Using SevenNet-l3i5 in SevenNet, we searched for the pressure at which the volume per atom of BaSrTi2O6 (Fm-3m) equalled 12.454 Å³ within 0.030 Å³. The available settings were 0, 2.5, 5 and 7.5 GPa, and no calculations were made between or beyond them.

At 0 GPa, the first calculation gave 12.715 Å³.

Given a value that was too high, and given that pressure lowers the volume per atom, the search moved to 5 GPa. The calculation returned 12.355 Å³.

From the last two runs, a linear estimate put the target at about 3.6 GPa. The nearest setting we could use was 2.5 GPa. It gave 12.528 Å³.

Between 2.5 GPa and 5 GPa there were no further settings to try. The target, 12.454 Å³, lay between their results, and both missed it by more than the tolerance. The closest result was 12.528 Å³, from 2.5 GPa. A linear interpolation reached the target at about 3.6 GPa.